### Notes on biaxial strain in the (0001) plane and the target minimum optical phonon frequency of Ti (hcp)

The minimum optical phonon frequency of Ti (hcp) should come to 130.4 cm⁻¹ (tolerance 0.5 cm⁻¹). The biaxial strain in the (0001) plane is varied, and each setting is calculated with PBEsol in Quantum ESPRESSO. Calculations are limited to -1.6, -0.8, 0, +0.8 and +1.6 %.

Beginning with 0 %, the value comes out at 127.9 cm⁻¹. Since the value is too low and the trend is unknown, a test run follows at -1.6 %: 122.0 cm⁻¹. On a linear estimate the target lies at about +0.68 %. The closest setting that can be run is +0.8 %: 130.3 cm⁻¹. This meets the target of 130.4 cm⁻¹. Search ends.